### Searching crystals of space group Cmmm that contain tungsten for a target longitudinal speed of sound

Which of 16 crystals of space group Cmmm that contain tungsten has a longitudinal speed of sound of 4.74 km/s, within 0.10 km/s? You calculate the longitudinal speed of sound for one candidate at a time with PET-OMat-S in UPET.

Previous calculations supply the mean nearest-neighbour distance of all candidates, listed below.

```
candidate   mean nearest-neighbour distance (Å)
Fe2NiW2                                   2.562
VWSi2Ge2                                  2.619
TaW3                                      2.753
VWSi4                                     2.586
VW3                                       2.677
W2TeS6O3                                  2.165
CrW                                       2.606
Ta3WO8                                    2.035
NbW3                                      2.753
ZrHf2WN4                                  2.237
TaW5                                      2.753
NbWMo2                                    2.740
W2MoO9                                    1.920
NbW5                                      2.752
Ti6Co2NiW3                                2.645
CrW2O9                                    1.906
```

We pick candidates with a simple rule that holds for crystals of space group Cmmm that contain tungsten: a larger mean nearest-neighbour distance usually comes with a lower longitudinal speed of sound. ZrHf2WN4 comes first, with a longitudinal speed of sound of 5.77 km/s. The result lies above the target. You move to a larger mean nearest-neighbour distance and pick CrW (2.606 Å), which yields 5.48 km/s. Too high, so you choose TaW3, whose mean nearest-neighbour distance is larger at 2.753 Å. The calculation gives 4.74 km/s. That matches the target of 4.74 km/s, and the search ends after three runs.